### Mean nearest-neighbour distance of Ti3NbO8 (Pmm2) as a function of biaxial strain in the (010) plane

At which biaxial strain in the (010) plane does the mean nearest-neighbour distance of Ti3NbO8 (Pmm2) come to 1.8749 Å, within 0.0006 Å? Calculations with r2SCAN in VASP give the answer. Results can be looked up for the settings -2.4, -1.2, 0, +1.2 and +2.4 %, but not for any intermediate setting.

At 0 %, the first run gives 1.8735 Å. We know that stretching a crystal usually moves its atoms apart. With the value too low, the next run uses +1.2 % and gives 1.8752 Å. That is close enough to the target of 1.8749 Å, and the search ends after two runs.